The question is which of 14 crystals that contain niobium has a heat capacity at 300 K of 17.7 J/(K·mol of atoms), within 0.2 J/(K·mol of atoms). The heat capacity at 300 K is calculated for one candidate at a time with PET-OMAD-S in UPET. The known values of mean atomic mass for all candidates are given in the following table.

| candidate | mean atomic mass (u) |
|---|---|
| Nb3Sb (Pm-3n) | 100.1 |
| NbFeBi (half-Heusler) | 119.2 |
| NbV2B6 (R-3m) | 28.8 |
| NbAlRu2 (P4/mmm) | 80.5 |
| TaNb3C4 (Pm-3m) | 63.5 |
| NbV3Fe4Sb4 (P-43m) | 79.7 |
| TaNbMo2 (Cmmm) | 116.4 |
| NbMo (CsCl type) | 94.4 |
| NbC (NiAs type) | 52.5 |
| Nb7Au (Im-3m) | 105.9 |
| Ti3NbC4 (Pm-3m) | 35.6 |
| Hf3NbC4 (Pm-3m) | 84.6 |
| NbN (I4_1md) | 53.5 |
| Ta3NbC4 (P4/mmm) | 85.5 |

Earlier results for crystals that contain niobium indicate that those with a higher mean atomic mass mostly have a higher heat capacity at 300 K, and the choice was guided by this.

The search begins with NbV3Fe4Sb4. Its heat capacity at 300 K comes out as 23.0 J/(K·mol of atoms). Too high a value is obtained, so the search moves to a lower mean atomic mass. NbV2B6, at 28.8 u, gives 15.8 J/(K·mol of atoms). From a straight line through the two most recent results, a mean atomic mass of about 42.2 u is expected to meet the target. Ti3NbC4, with 35.6 u, is nearest among those left and yields 17.8 J/(K·mol of atoms). This crystal meets the tolerance and is the one that was looked for.